# Candidate search by change in volume per atom across point defects in crystals that contain barium

Target: a change in volume per atom of -5.36 %, within 0.20 %, among 12 point defects in crystals that contain barium. Each candidate is calculated in turn with HISS in the unnamed plane-wave code. The table below lists the distance to the site's neighbours of each candidate, taken from earlier calculations.

\begin{tabular}{lrrr}
\hline
candidate & crystal structure & defect & mean distance to neighbours (Å) \\
\hline
BaWO4 & I4\_1/a & S-doped, cell of 24 atoms & 2.1808 \\
Ba2Nb5O9 & P4/mmm & Sb-doped, cell of 32 atoms & 2.2822 \\
Ba2LaTaO6 & R-3 & P-doped, cell of 30 atoms & 2.5716 \\
Ba3Al3Ga2 & P6\_3/mmc & Li-doped, cell of 32 atoms & 2.6934 \\
BaSi2 & CdI2 type & 16.7\% Sc & 3.0400 \\
Ba2CuO2F & R-3m & Mg-doped, cell of 42 atoms & 1.8648 \\
BaO & NiAs type & Ca-doped, cell of 36 atoms & 2.5440 \\
BaLaAlS4 & P2\_1/m & Gd-doped, cell of 28 atoms & 2.8362 \\
BaMgAgGe2 & I-4m2 & As-doped, cell of 25 atoms & 2.7720 \\
Ba2LaRuO6 & P-1 & N-doped, cell of 40 atoms & 1.6154 \\
Ba2MgGa7 & P-4m2 & Sn-doped, cell of 40 atoms & 2.7647 \\
BaZnPdSb2 & P4/nmm & Bi-doped, cell of 30 atoms & 2.8390 \\
\hline
\end{tabular}

Earlier results for point defects in crystals that contain barium show that those with a larger distance to the site's neighbours mostly have a smaller change in volume per atom. This guides the choice of candidates.

First up is Gd-doped BaLaAlS4, at -0.73 %.

Next, BaSi2 with 16.7% Sc, picked for its larger distance to the site's neighbours of 3.0400 Å because the last value was too high. It returns -5.48 %.

That matches the target of -5.36 %, and the search ends after two runs.